This search goes through 13 crystals of space group P-3m1 to find a density of 8.39 g/cm³, within 0.20 g/cm³. We calculate the density with PET-OMat-S+D3(BJ) in UPET for one crystal at a time.

We start from the mean atomic mass of each candidate, which the table gives:

| candidate | mean atomic mass (u) |
|---|---|
| WSeS | 98.29 |
| Na2PdC2 | 35.28 |
| Nd2SeO2 | 79.89 |
| Y2InN3 | 55.78 |
| PSe | 54.97 |
| Al2InN3 | 35.13 |
| Pd3P2S8 | 49.05 |
| Gd2O3 | 72.50 |
| Sr2H3I | 50.86 |
| MgAl2C2 | 20.46 |
| PtSn2S6 | 69.43 |
| W2SeS3 | 90.47 |
| Hf5Se8S2 | 105.89 |

Among crystals of space group P-3m1, a higher mean atomic mass mostly goes with a higher density, as earlier results show. The search uses this to choose its candidates.

Starting with WSeS, we find a density of 8.69 g/cm³. This is too high, so the next candidate has a lower mean atomic mass: W2SeS3, with 90.47 u. It gives 8.25 g/cm³. With this result, the search has found the crystal it needs.